What biaxial strain in the (100) plane puts the mean nearest-neighbour distance of AlAgS2 (I-42d) at 2.3237 Å? Within 0.0007 Å is good enough. We try settings one by one with PET-OMat-S+D3(BJ) in UPET 0.3.1. We can't pick any setting we like. We can run at -2, -1, 0, +1 and +2 %, and only there.

Start with −1 %. It comes out at 2.3195 Å. Right now we are too low. Here is the physics: stretching a crystal usually moves its atoms apart. That points to 0 %. The result is 2.3241 Å.

2.3241 Å at 0 %. That's close enough to 2.3237 Å, and we stop after two runs. For exactly 2.3237 Å, interpolation between the runs gives about −0.09 %.